Sequential PBE calculations in SIESTA 5.4.2 are used to identify, among 14 crystals that contain carbon, a crystal with a density of 11.2 g/cm³ within 0.3 g/cm³.

For guidance, the already known mean atomic mass of the candidates is tabulated below.

```
candidate	mean atomic mass (u)
Si5Sn2C (P-42m)	48.73
Nb4C3N (Pmm2)	52.71
SiSn3C4 (P-43m)	54.03
Ta3Ge3SnC (Cm)	111.43
Si3CO8 (Fmm2)	18.69
Ta3Nb4C7 (C2/m)	71.33
Si4Ge3C3 (Imm2)	36.63
SiGeC2O8 (P1)	21.06
Zr7HfC6N2 (C2/m)	57.32
HfCrCN (Cm)	64.13
Ti3InC (Pm-3m)	54.09
SnC (P6_3mc)	65.36
HfSi2SnC2 (Imm2)	62.90
Hf2NbC2N (P3m1)	81.32
```

For crystals that contain carbon, a higher density is mostly found together with a higher mean atomic mass, according to earlier results. Candidates are chosen accordingly.

The first calculation, for Ta3Nb4C7, yields 10.5 g/cm³.

The value falls short of the target. Hf2NbC2N, whose mean atomic mass is higher at 81.32 u, is calculated next. It gives 11.3 g/cm³.

This crystal meets the criterion. The search ends after two runs.